### Finding the biaxial strain in the (0001) plane that gives Hf3Se2S4 (P-3m1) a desired volume per atom

This section seeks the biaxial strain in the (0001) plane at which Hf3Se2S4 (P-3m1) attains a volume per atom of 22.50 Å³, to within 0.02 Å³, using SevenNet-0+D3(BJ) as implemented in SevenNet 0.13.0. Calculations are available only at 0, +0.5, +1 and +1.5 %, so the answer can be given only in terms of these settings.

The first setting tried is 0 %, which gives 22.21 Å³.

The present value is too low. Given that stretching a crystal usually gives it more volume, the appropriate step is towards +1 %, and the run at that setting returned 22.50 Å³. No further calculation is required, as this result already lies within the tolerance.